**Finding the biaxial strain in the (110) plane that gives ThAl2Au2 (P4/nmm) a target maximum zone-centre phonon frequency without LO shift**

This workflow searches for the biaxial strain in the (110) plane that brings the maximum zone-centre phonon frequency without LO shift of ThAl2Au2 (P4/nmm) to 350 cm⁻¹ (tolerance 1 cm⁻¹). Each run is a PBEsol calculation in the unnamed plane-wave code. Only the settings -1.5, -0.75, 0, +0.75 and +1.5 % are available for runs in this workflow.

The search begins with a run at +0.75 %. The result is 342 cm⁻¹.

The result falls short of the target. To establish the direction, a further run is made at 0 %, returning 348 cm⁻¹.

Still short of the target, although the direction was correct. A run further on, at −0.75 %, returns 353 cm⁻¹.

Between −0.75 % and 0 %, which are neighbours among the available settings, the result passes through 350 cm⁻¹ without either run landing within the tolerance. The closest result is 348 cm⁻¹, from 0 %. Interpolating linearly gives an estimate of about −0.30 %.